At which pressure does the lattice parameter a of PdPtTe2Se2 (Pm) reach 4.99 Å, within 0.01 Å? Calculations with PBE in VASP should answer this. Only a fixed set of settings can be run here: 0, 0.5, 1 and 1.5 GPa.

A first run at 0 GPa comes out at 5.09 Å. We are too high at the moment. Since pressure usually shortens the lattice parameters, 0.5 GPa is the sensible next step. It comes out at 5.05 Å. The direction is right but the step was too short. Going further, to 1.5 GPa, gives 4.99 Å. Good enough. The search is finished.